To find the biaxial strain in the (111) plane that gives InP (zinc blende) a strain normal to the plane of 0.59 % within 0.10 %, I ran a series of GFN1-xTB calculations with tblite. Only a fixed set of settings could be run, namely -1.5, -0.75, +0.75 and +1.5 %.

I began at +0.75 %, which gave -0.60 %.
It is known that a crystal that is stretched in a plane usually gets thinner across it. Because the current value was too low, this pointed to -0.75 % as the next setting, and the run there gave 0.61 %.
With this value inside the tolerance, I ended the search, having made two runs.
Between the runs, the value of 0.59 % would be met exactly at roughly -0.725 %.